**A search among crystals of space group R3 that contain oxygen for a crystal with a given elastic constant C44**

The question is which of 9 crystals of space group R3 that contain oxygen has an elastic constant C44 of 75 GPa, within 3 GPa. We calculate the elastic constant C44 for one candidate at a time, with PBEsol in the unnamed plane-wave code.

For each candidate, the formation energy is known from previous calculations, as listed here.

```
candidate      formation energy (eV/atom)
Li4TaNbVBiO12                     -2.2239
Al3InO6                           -2.6808
PbSb2O6                           -1.1904
Ni3SeO6                           -0.6654
ScGa2InO6                         -2.2436
SnSb2O6                           -1.2833
GeSb2O6                           -1.2414
ScAl3O6                           -3.1855
Li4TaV2BiO12                      -2.1444
```

Among crystals of space group R3 that contain oxygen, a higher formation energy mostly goes with a lower elastic constant C44, as earlier results show. We use this to choose which candidate to calculate.

We start with SnSb2O6 and obtain an elastic constant C44 of 27 GPa.

Since we are below the target, we move to a lower formation energy. Al3InO6, at -2.6808 eV/atom, gives 104 GPa.

A straight line through the two latest points gives a formation energy of about -2.1545 eV/atom. The nearest candidate left is Li4TaV2BiO12 (-2.1444 eV/atom), which gives 41 GPa.

Joining the two latest results by a straight line, we expect the target near a formation energy of -2.4339 eV/atom. We take ScGa2InO6, whose formation energy of -2.2436 eV/atom is nearest, and obtain 76 GPa.

This crystal is therefore the one we were looking for, and the search ends after four runs.